Suppose we need the density of Gd2MnAlO6 (R-3) to be 7.516 g/cm³, within 0.030 g/cm³. We find the pressure that achieves this by calculating with PBE in VASP at one setting after another. Runs were not possible at arbitrary settings. We could use 0, 4, 8 and 16 GPa and no others.

Our first calculation is at 8 GPa. The result is 7.649 g/cm³. The result so far is too high. Since pressure raises the density, the next setting should lie on the side that corrects this, so we ran 0 GPa, which gave 7.337 g/cm³. Assuming the result changes linearly through the last two runs, the target lies at about 4.6 GPa. Using the nearest possible setting, 4 GPa, we obtain 7.498 g/cm³. That is close enough to the target of 7.516 g/cm³, and no further runs were needed. In total the search took three runs.

To see the runs side by side, the table below gives each of them in the order it was carried out.

```
pressure (GPa)  density (g/cm³)
8                         7.649
0                         7.337
4                         7.498
```